For CrMoSi2 (P2_1), we search for the biaxial strain in the (001) plane that gives a mean nearest-neighbour distance of 2.356 Å, within 0.001 Å, using PBEsol as implemented in VASP. We compute this quantity only at -2.4, -1.6, -0.8 and 0 %.

The search begins at 0 %, which yields 2.363 Å.

Because stretching a crystal usually moves its atoms apart and the present value is too high, we choose −0.8 % as the next setting. It gives 2.357 Å.

With this value inside the tolerance around the target of 2.356 Å, the search concludes.